**Setting the volume per atom of ZrTi3Si2Ge2 (Pm) by varying the biaxial strain in the (010) plane**

The aim here is to find the biaxial strain in the (010) plane at which the volume per atom of ZrTi3Si2Ge2 (Pm) comes to 16.494 Å³, within 0.030 Å³. Each step is a PBE calculation run in VASP. Calculations are available only at -1.6, -0.8, 0, +0.8 and +1.6 %, so the answer has to be one of these settings.

Starting at 0 %, we find 16.319 Å³.

Because stretching a crystal usually gives it more volume and the current value is too low, the search moves to +0.8 %. The result there is 16.485 Å³. We have thus reached 16.494 Å³ within the tolerance, and the search finishes here.